The aim is to find, among 10 crystals that contain iron, one whose net spin moment per atom equals 1.864 μB within 0.070 μB. Candidates are calculated one at a time with WC, using SIESTA. Structural relaxation had been carried out with PBEsol before the present calculations.

Earlier calculations give the density of states near the Fermi level for every candidate, as listed in the following table.

```
candidate   structure  DOS within 0.2 eV of the Fermi level (states/eV per atom)
Fe3Pt      Cu3Au type                                                      1.073
Fe2CoGe         F-43m                                                      0.510
MnFe2Co        P4/mmm                                                      1.015
Fe2MoB4          Immm                                                      0.517
Ba2TiFeO6      P4/mmm                                                      0.156
Fe2Co3Ni3        Pmmm                                                      0.805
Mn2FePt         F-43m                                                      1.079
FeBi2          I4/mcm                                                      0.921
Fe3Pd            R-3m                                                      0.870
FeCoPt2         I-4m2                                                      0.867
```

The choice of candidates follows a trend from earlier results for crystals that contain iron: a higher density of states near the Fermi level mostly comes with a larger net spin moment per atom.

We start with Fe2MoB4, which gives 0.204 μB.

The value is too low. We therefore turn to Fe3Pt, whose density of states near the Fermi level is higher at 1.073 states/eV per atom, and obtain 2.094 μB.

A straight line through the two most recent results meets the target at a density of states near the Fermi level near 1.005 states/eV per atom. The nearest remaining candidate, MnFe2Co with 1.015 states/eV per atom, gives 1.850 μB.

With a result matching 1.864 μB, this crystal is the one sought, identified after three runs.